Let us find, among 12 crystals that contain tellurium, one whose minimum direct gap is 0.94 eV within 0.02 eV. We calculate the candidates one by one with rVV10 in the unnamed code. The table below lists the mean nearest-neighbour distance of each candidate, known from earlier calculations.

```
candidate    structure  mean nearest-neighbour distance (Å)
WMo3Te4Se4        Imm2                               2.6351
Mo2TeS3           P3m1                               2.4980
YGe2SbTe5         P3m1                               3.0160
MoTe2         P6_3/mmc                               2.7651
WMoTe3S           P3m1                               2.6640
Na2TeO3           Pma2                               2.0486
W4Te5S3             Cm                               2.5734
Mo4Te7Se          P3m1                               2.7350
GeBi3SbTe7        P3m1                               3.1065
In2Bi2Te3S3         Pm                               2.8053
Ge2BiSbTe5        P3m1                               3.0150
BiTeCl          P6_3mc                               3.0382
```

Earlier results for crystals that contain tellurium show that those with a larger mean nearest-neighbour distance mostly have a smaller minimum direct gap. We use this to guide the choice. Our first calculation is for In2Bi2Te3S3, and it gives a minimum direct gap of 0.53 eV. Being below the target, the result points to a smaller mean nearest-neighbour distance. For WMo3Te4Se4 (mean nearest-neighbour distance 2.6351 Å), the calculation gave 0.93 eV. This crystal fits the target, and the search is done.